You want to know what biaxial strain in the (001) plane brings the in-plane stress of Al5GaAs2P4 (Cm) to 2.28 GPa, give or take 0.20 GPa. I find out with GFN1-xTB in tblite 0.8.0. I can run the calculations at -2, -1, +1 and +2 % and at no other settings.

Starting at +1 %, I get a value of 1.14 GPa. At this point the result is too low, and more stretching needs more tensile stress. That points to +2 %, and the run there gives 2.17 GPa. This lies within the tolerance, so I stop the search.